### Working out the thickness of a film with (10-10) faces needed for a given mean nearest-neighbour distance in InP (wurtzite)

What we set out to find was the thickness of a film with (10-10) faces that brought the mean nearest-neighbour distance of InP (wurtzite) to 2.4829 Å within 0.0020 Å, using PET-MAD-S 1.6 calculations in UPET. Only the settings 3.6, 7.3, 10.9 and 14.6 Å are admissible for the calculations.

Our first try was at 10.9 Å, which came out at 2.5113 Å. The value was above the target, but a single point did not show the direction, so we tried 7.3 Å next and got 2.4935 Å. We were moving the right way without getting there yet, so we pushed on to 3.6 Å and got 2.4843 Å. So 3.6 Å did it, with 2.4843 Å.